For GaPb2SbO6 (P4/mmm), we ask which biaxial strain in the (100) plane gives an in-plane stress of 4.8 GPa, with a tolerance of 0.5 GPa, and answer it with PBE runs in the unnamed plane-wave code. Runs can be performed at -2, -1, +1 and +2 %, but not at any intermediate setting.

At +1 %, the first result is 2.5 GPa. The result so far is too low. Since more stretching needs more tensile stress, we move to +2 %, which gives 4.8 GPa. This is within the tolerance, so the search ends here after two runs.